A search by effective hole mass among crystals of four elements

Which of 11 crystals of four elements has an effective hole mass of 1.40 mₑ, within 0.10 mₑ? We calculate the effective hole mass with WC in Quantum ESPRESSO 7.5, one candidate at a time. PBE provides the relaxed crystal structures that these calculations start from.

The following table collects the band gap of the candidates, as earlier calculations give it.

| candidate | structure | band gap (eV) |
|---|---|---|
| AlInBN3 | P3m1 | 0.8 |
| Mg2Zn3CdO6 | P31m | 1.1 |
| Y2Al3BN6 | P3m1 | 1.1 |
| AlB2AsP2 | P3m1 | 0.5 |
| MgZn3Cd2O6 | P31m | 0.6 |
| NaLiNb2O6 | R3 | 3.2 |
| KZr2BiO6 | C2/m | 3.0 |
| MnHgPb2O4 | P4/mmm | 0.3 |
| MgTi2GeO6 | R3 | 1.7 |
| Bi2Sb2Te3Se3 | Cm | 0.6 |
| SiGeSn2O8 | Cmm2 | 1.1 |

The choice follows a trend from earlier results for crystals of four elements: those with a larger band gap mostly have a larger effective hole mass. For MgZn3Cd2O6, the first candidate, the calculated effective hole mass is 0.36 mₑ. Too low, so we pick a crystal with a larger band gap, namely Mg2Zn3CdO6 at 1.1 eV. It yields 0.60 mₑ. A linear estimate from the last two results points to a band gap near 2.8 eV. The closest remaining candidate is KZr2BiO6 (3.0 eV), which yields 0.71 mₑ. The result lies below the target. We therefore turn to NaLiNb2O6, whose band gap of 3.2 eV is larger, and obtain 2.84 mₑ. The results collected so far and the rule behind the search point to a band gap between 3.0 eV and 3.2 eV. The untried candidates do not reach into this window, so the search closes without a find. Of the crystals computed, KZr2BiO6 comes closest, with 0.71 mₑ.